**Crystals that contain chromium: selection by net spin moment per atom**

Among 12 crystals that contain chromium, we look for one with a net spin moment per atom of 2.017 μB ± 0.030 μB. Candidates are calculated one by one with PBE in Quantum ESPRESSO. Table: volume per atom for each candidate, from earlier calculations.

```
candidate	volume per atom (Å³)
CrMoCN (R3m)	9.7
ZnCr2O4 (spinel)	10.6
CrFeNi2 (Pmmm)	11.3
HfNbCr2N2 (P4mm)	11.6
CrAgS2 (R3m)	18.5
CrWN2 (Imm2)	9.5
NbCrP (Pnma)	13.6
LaCrPO (P4/nmm)	17.7
CrSe (wurtzite)	24.5
TiCrC2 (P4/mmm)	9.4
ZnCr2S4 (spinel)	18.0
Cr3MoO8 (Cmmm)	10.2
```

Guide: among crystals that contain chromium, earlier results link a larger volume per atom with a larger net spin moment per atom in most cases.

The search starts with LaCrPO, which gives 0.569 μB.

The value falls short of the target, so the choice moves to a larger volume per atom. CrSe (24.5 Å³) gives 2.000 μB.

The search is over: this is the crystal sought. Total: two runs.